The task: among 11 crystals of three elements, find one whose longitudinal speed of sound is 6.18 km/s, within 0.20 km/s. We run HSE06 in the unnamed plane-wave code for one crystal at a time.

For each candidate we already know the mean atomic mass. The table lists it.

```
candidate              mean atomic mass (u)
Zr4Si3Ge5 (Cm)                           68
TiAlPt2 (P4/mmm)                        116
InAuSn (half-Heusler)                   144
Ti2VC3 (Immm)                            30
ZrCdN2 (P3m1)                            58
LuSiO (R-3m)                             73
TaVB4 (Pmma)                             46
La3YO (Pm-3m)                           104
ScHfSn (P4/nmm)                         114
Ti3TaCu2 (P4/mmm)                        75
TiMo3N4 (P-3m1)                          49
```

Among crystals of three elements, a higher mean atomic mass mostly goes with a lower longitudinal speed of sound, according to earlier results. That helps us pick the next candidate. The first candidate is Ti2VC3. Its longitudinal speed of sound comes out as 10.62 km/s. That is too high. So next we pick a crystal with a higher mean atomic mass: La3YO, at 104 u. It gives 3.82 km/s. From the last two results, a straight line points to a mean atomic mass of roughly 78 u. We take Ti3TaCu2, with 75 u, as the closest. It gives 5.01 km/s. A linear estimate through the last two points gives a mean atomic mass of about 46 u. Among the remaining crystals, TaVB4 is nearest (46 u). We get 8.41 km/s. A straight line through the last two results puts the target at a mean atomic mass of about 65 u. Of the crystals left, Zr4Si3Ge5 comes nearest, at 68 u. It gives 6.23 km/s. The calculation for Zr4Si3Ge5 gives 6.23 km/s, which meets the target. The search took five runs.